## Determination of the biaxial strain in the (0001) plane that gives GaCuS2 (P3m1) a specified in-plane stress

For GaCuS2 (P3m1), the biaxial strain in the (0001) plane is varied until the calculated in-plane stress equals -1.7 GPa within 0.3 GPa. All runs use PBEsol in GPAW. Calculations are available only at the following settings: -2, -1, +1 and +2 %.

At +1 %, the initial run gives 1.5 GPa. The value so far is too high. Since more stretching needs more tensile stress, the next run uses -2 %, which gives -3.2 GPa. Using a linear estimate from the last two runs, the target lies at about -1.0 %. The nearest available setting, -1 %, gives -1.6 GPa. This is within the tolerance of the target, and the search ends.

All runs discussed in the preceding text are summarized in the table below, in order of execution.

```
strain (%),in-plane stress (GPa)
1,1.5
-2,-3.2
-1,-1.6
```